We seek the biaxial strain in the plane normal to [001] at which IrO2 (rutile) has a shortest interatomic distance of 1.993 Å, within 0.001 Å. The answer comes from PBE calculations in the unnamed plane-wave code. Only the settings 0, +0.27, +1.27 and +1.6 % are available for runs.

The search begins at 0 %, with a result of 1.976 Å. The current result is too low. Because stretching a crystal usually moves its atoms apart, the search turned to +0.27 %, which gave 1.979 Å.

A straight line through the last two runs reaches the target at about +1.53 %. The nearest available setting is +1.6 %. It gives 1.997 Å. The last two runs define a straight line. It meets the target near +1.30 %. The nearest setting we can use is +1.27 %, which gives 1.992 Å. The value falls within the tolerance. The search took four runs in all.